I wanted to find the biaxial strain in the (010) plane at which ZrTi3Si3Ge (Pm) has a density of 5.13 g/cm³ (tolerance 0.01 g/cm³), so I ran CP2K 2026.2 with PBE at several settings. Runs are possible only at -1.5, -0.75, 0, +0.75 and +1.5 %.

I started at 0 % and got 5.06 g/cm³. The value so far was too low. Since stretching a crystal usually lowers its density, I knew which side to go to, and the next run at -0.75 % gave 5.11 g/cm³. Still not far enough, so I pushed on to -1.5 %, which gave 5.16 g/cm³. I ended without a setting that works. -1.5 % and -0.75 % are adjacent settings whose results bracket 5.13 g/cm³, yet both miss the tolerance. -0.75 % comes closest at 5.11 g/cm³, and interpolating linearly puts the target near -1.05 %.